## Screening films with (11-20) faces that contain tellurium for a target electron affinity

Among 11 films with (11-20) faces that contain tellurium, we seek one whose electron affinity equals 3.41 eV within 0.02 eV, evaluating the candidates one after another with PW91 in VASP. All structures had previously been relaxed with PBEsol, a different method from the one used for the properties. The candidates and their band gaps, known from earlier calculations, are listed below.

<table>
<tr><th>candidate</th><th>crystal structure</th><th>film</th><th>band gap (eV)</th></tr>
<tr><td>AgInTe2(11-20)</td><td>R3m</td><td>4.4 Å</td><td>0.786</td></tr>
<tr><td>MgZnTe2(11-20)</td><td>R3m</td><td>8.8 Å</td><td>2.139</td></tr>
<tr><td>Pb3TeSeS(11-20)</td><td>P3m1</td><td>8.7 Å</td><td>1.088</td></tr>
<tr><td>Zn2HgTe2Se(11-20)</td><td>P3m1</td><td>8.6 Å</td><td>1.293</td></tr>
<tr><td>SnPbTeS(11-20)</td><td>R3m</td><td>6.5 Å</td><td>0.369</td></tr>
<tr><td>CdHgTeS(11-20)</td><td>P3m1</td><td>6.5 Å</td><td>1.496</td></tr>
<tr><td>Hg3Te2Se(11-20)</td><td>P3m1</td><td>9.0 Å</td><td>0.594</td></tr>
<tr><td>Sn2TeS(11-20)</td><td>R-3m</td><td>4.3 Å</td><td>1.138</td></tr>
<tr><td>HgZnTe2(11-20)</td><td>R3m</td><td>8.9 Å</td><td>1.129</td></tr>
<tr><td>Lu2Tl5Bi3Te10(11-20)</td><td>–</td><td>11 Å, Lu at the surface</td><td>0.462</td></tr>
<tr><td>SnPb4TeSe4(11-20)</td><td>R3m</td><td>4.3 Å</td><td>1.281</td></tr>
</table>

Earlier results for films with (11-20) faces that contain tellurium show that those with a larger band gap mostly have a smaller electron affinity, and this guided the choice of candidates.

The first calculation, for AgInTe2(11-20), yields 3.91 eV. Since the result lies above the target, we turn to a crystal with a larger band gap, namely CdHgTeS(11-20) (1.496 eV), which yields 3.99 eV. With CdHgTeS(11-20), the result moves away from the target despite the rule of thumb, so the band gap is not the only factor. The search goes on. To bring the result down, we choose a crystal with a larger band gap, MgZnTe2(11-20) at 2.139 eV, which gives 3.42 eV. That places it within the tolerance, and the search concludes after three runs.